Tuning the band gap of AlInAs2 (P-4m2) by biaxial strain in the (001) plane

The question is at which biaxial strain in the (001) plane the band gap of AlInAs2 (P-4m2) reaches 1.986 eV, within 0.006 eV. Calculations with PBE0@PBE in GPAW answer it. Before these calculations, all structures were relaxed with PBEsol. Runs are available only at the following settings: 0, +0.75, +1.5 and +2.25 %.

The search starts at +2.25 %. The value there is 1.970 eV. The opening run used the extreme setting at one end. Its value lay below the target. The remaining candidates all lie on one side of it. Of these, +0.75 % comes next. It yields 2.030 eV.

Drawing a straight line through the last two results gives about +1.85 %. The closest setting available is +1.5 %. It yields 2.001 eV. No available setting meets the target of 1.986 eV. The two neighbouring settings +1.5 % and +2.25 % bracket it. Both results fall outside the tolerance. The nearest is +1.5 %, which gives 2.001 eV. Linear interpolation puts the target near +1.86 %.

The following table records each run described above, from first to last.

```
strain (%)  band gap (eV)
2.25                1.970
0.75                2.030
1.5                 2.001
```